# Band gap of YbSe (rock salt) as a function of biaxial strain in the (001) plane

The aim is to find the biaxial strain in the (001) plane at which the band gap of YbSe (rock salt) reaches 2.059 eV, within 0.007 eV. This is determined by calculations with TPSS in VASP 6.6.1. No settings other than 0, +1, +2 and +3 % are accessible to calculation.

A first calculation at 0 % gives a value of 1.972 eV. The value from the first run was too low, and that run already used an extreme setting. So the search can only go one way. +2 % comes next and gives 2.044 eV. Since the last step moved toward the target without reaching it, the setting is taken further, to +3 %, giving 2.077 eV. Between the adjacent settings +2 % and +3 % the calculated value passes the target of 2.059 eV, but neither result is within the tolerance. Interpolating linearly gives an estimated setting of about +2.5 %. The closest result obtained is that for +2 %, 2.044 eV.